The question was which of 10 crystals that contain selenium has a band gap of 1.9 eV, within 0.1 eV. We calculated the band gap for one candidate at a time with PBEsol in VASP.

Earlier calculations had given the formation energy for every candidate, as shown in the following table.

| candidate | structure | formation energy (eV/atom) |
|---|---|---|
| Hg4TeSeS2 | Pmmm | -0.0346 |
| Al2Se3 | Cc | -0.8058 |
| NaAgSe | P4/mmm | -0.4985 |
| Li3InSe2 | Cmme | -0.6338 |
| Mg3CdSe4 | Cm | -1.0530 |
| Mg2Pb3SeS4 | Imm2 | -0.8243 |
| Li2SeO4 | Cmcm | -1.4756 |
| ZnHg3Se4 | P3m1 | -0.2861 |
| HgPbTeSe | Pmm2 | -0.1387 |
| MgZnSnSe4 | Ama2 | -0.6401 |

We used a trend from earlier results for crystals that contain selenium: those with a higher formation energy mostly have a smaller band gap. The first candidate was HgPbTeSe, and its band gap came out as 0.0 eV. Since the result was too low, we chose Mg2Pb3SeS4, with a lower formation energy (-0.8243 eV/atom). Its result was 0.7 eV. Too low. The next candidate, Mg3CdSe4, had a lower formation energy of -1.0530 eV/atom and came out at 1.9 eV. It was within the tolerance, so this crystal was the one sought and the search stopped.